Here is how I searched 8 crystals that contain vanadium for a degree of spin polarisation near the Fermi level of 90.17 %, to within 3.00 %. Each candidate was calculated separately with PBE+rVV10L in VASP. The crystal structures I started from were relaxed with PBEsol.

I already had the mean atomic mass for all of them:

```
candidate      mean atomic mass (u)
V3Te4 (C2/m)                     95
VO2 (rutile)                     28
VPd3 (I4/mmm)                    93
NbVO4 (Cmmm)                     35
V3S4 (C2/m)                      40
V3Se4 (C2/m)                     67
TiVO4 (Cmmm)                     27
VWO5 (Amm2)                      45
```

For crystals that contain vanadium, previous results suggest that a higher mean atomic mass tends to mean a lower degree of spin polarisation near the Fermi level, and I picked candidates accordingly.

First up was VWO5, at 69.29 %. That was too low. I tried TiVO4 next, with a mean atomic mass of 27 u, which is lower, and found 99.14 %. A linear estimate from the two latest results gives a mean atomic mass near 32 u. I picked NbVO4, whose mean atomic mass of 35 u is closest, and found 82.16 %. From a linear estimate based on the last two results, the target should be near a mean atomic mass of 31 u. The closest remaining candidate is VO2, at 28 u, which gave 90.63 %. So this is the crystal I was looking for, and I stopped after four runs.